The aim was to identify the pressure at which MgZnO2 (P-4m2) has a lattice parameter c of 4.45 Å, within 0.01 Å. To this end, rigid-ion Morse calculations were carried out with LAMMPS. Only the settings 0, 4, 8 and 12 GPa could be sampled in the calculations.

At 0 GPa, a value of 4.56 Å was obtained.

The value obtained so far was too high. Since pressure usually shortens the lattice parameters, the search moved to 4 GPa, which gave 4.52 Å.

A linear estimate based on the last two results places the target near 11.0 GPa. The closest available setting is 12 GPa, at which 4.45 Å was obtained.

This result agrees with the target within the tolerance, so that no further runs were required.